GaAlSb2 (Cm): finding the share of Sb replaced by P that gives a chosen lattice parameter a

Using LDA in SIESTA, I searched for the share of Sb replaced by P that brings the lattice parameter a of GaAlSb2 (Cm) to 6.670 Å, within 0.040 Å. Runs can be done at 0, 25, 50, 75 and 100 % and at no other setting.

My first run was at 25 %. It gave 7.269 Å.

The result lies above the target, but one run says nothing about the direction, so I added a run at 0 %. That gave 7.475 Å.

Following a straight line through the last two runs leads to about 98 %. The nearest available setting, 100 %, gave 6.653 Å.

Since this lies within the tolerance, no further runs were needed. The search took three runs in total.